## Finding the pressure that gives WP2 (C2/m) the wanted volume per atom

The task here is to find the pressure at which WP2 (C2/m) has a volume per atom of 14.59 Å³, allowing 0.02 Å³ either way. The calculations use r2SCAN in VASP. For this question, I am limited to 0, 1.5, 3, 4.5 and 6 GPa.

I begin at 0 GPa, which gives 14.71 Å³. My result is too high at this point. Since pressure lowers the volume per atom, the next setting should be 3 GPa. It gives 14.49 Å³. If I draw a straight line through the last two results, it meets the target near 1.6 GPa. I run the closest available setting, 1.5 GPa, and obtain 14.60 Å³. This is within the tolerance, so the search ends here.